Target: a mean nearest-neighbour distance of 2.2655 Å ± 0.0040 Å for ZnCd5O6 (P-3m1), by adjusting the pressure. Calculations: LDA, CP2K 2026.2. Only the settings 0, 5, 10 and 20 GPa are available for runs.

A first run at 0 GPa yields 2.2849 Å. So far the result is too high. It is known that pressure usually brings the atoms closer together, so 5 GPa is the next setting to try. It gives 2.2633 Å. That is close enough to the target of 2.2655 Å, and no further runs are needed.